Which strain along [1-100] under uniaxial stress puts the density of LiTaNbAgO6 (R3) where I want it

Goal: a density of 7.090 g/cm³ for LiTaNbAgO6 (R3), within 0.005 g/cm³, by tuning the strain along [1-100] under uniaxial stress. Calculations: PBEsol in VASP. Runs are possible at -1, 0, +1 and +2 % and at no other setting.

Starting at 0 %, I get 7.060 g/cm³.

So far the result is too low. I know that stretching a crystal usually lowers its density, so the next setting to try was -1 %. It gave 7.090 g/cm³.

Good enough: the result is within tolerance, and I made two runs in total.